This search determined the share of As replaced by P at which the mean nearest-neighbour distance of Al2InAs3 (P3m1) equalled 2.413 Å within 0.005 Å, using PET-OMat-S in UPET 0.3.1. The runs were restricted to the following settings: 0, 33.3, 50, 83.3 and 100 %.

Starting at 33.3 %, the calculation returned 2.482 Å. Because the value was too high and the direction of change was not yet known, 50 % was tried next, with a result of 2.470 Å. The change was in the right direction but too small. A run further along, at 83.3 %, gave 2.424 Å. The last step had gone the right way but not far enough, so the next run was made further on, at 100 %. It gave 2.411 Å. The target of 2.413 Å was thereby met within the tolerance, and the search ended after four runs. By interpolation between the runs, a result of exactly 2.413 Å would correspond to about 97.4 %.

The runs were entered in the following table in the order in which they were performed.

| share replaced (%) | mean nearest-neighbour distance (Å) |
|---|---|
| 33.3 | 2.482 |
| 50 | 2.470 |
| 83.3 | 2.424 |
| 100 | 2.411 |